Aim: find the pressure at which CsAu (CsCl type) has a minimum direct gap of 1.557 eV, within 0.030 eV. Method: r2SCAN, run in VASP 6.6.1. The choice is restricted to 0, 1, 2 and 4 GPa.

Starting at 0 GPa, the value comes out at 1.878 eV. Since the first run sat at the edge of the available settings and its value was too high, the remaining settings all lie on one side. Of these, 1 GPa is tried next and gives 1.700 eV.

Drawing a straight line through the last two results puts the target near 1.8 GPa. At 2 GPa, the nearest available, the value is 1.552 eV. This lies close enough to the target of 1.557 eV, and the search stops after three runs.

All runs described above, in the order they were made:

| pressure (GPa) | minimum direct gap (eV) |
|---|---|
| 0 | 1.878 |
| 1 | 1.700 |
| 2 | 1.552 |